## Finding the biaxial strain in the (0001) plane at which AlBN2 (P3m1) attains a chosen minimum direct gap

The aim here is to find at which biaxial strain in the (0001) plane the minimum direct gap of AlBN2 (P3m1) comes to 7.02 eV, within 0.02 eV. I answer this with GLLB-SC calculations in GPAW. Before these calculations, I had relaxed all structures with PBEsol. Calculations can be carried out only at the following settings: -2, -1, 0, +1 and +2 %.

The initial calculation at 0 % resulted in 7.12 eV. With the result above the target and no direction yet known, I tried -1 % next, which gave 7.19 eV.

From a linear estimate through the last two points, the target should lie at roughly +1.4 %. I chose +1 % as the nearest available setting, which gave 7.01 eV. The result agrees with the target within the tolerance, and the search was complete after three runs.